We want the pressure at which SiGePbC (R3m) has a mean nearest-neighbour distance of 2.2027 Å. A deviation of up to 0.0070 Å is acceptable. The calculations use SevenNet-l3i5 in SevenNet. The allowed settings are 0, 4, 8 and 16 GPa, and no others.

We begin at 0 GPa. The result is 2.2699 Å. The value so far is too high. We know that pressure usually brings the atoms closer together. This tells us which side to search. The next setting is 4 GPa, and it gives 2.2348 Å.

We draw a straight line through the last two results. It meets the target near 7.7 GPa. We run at 8 GPa, the closest setting, and get 2.2006 Å. That is close enough to 2.2027 Å. No further run is needed.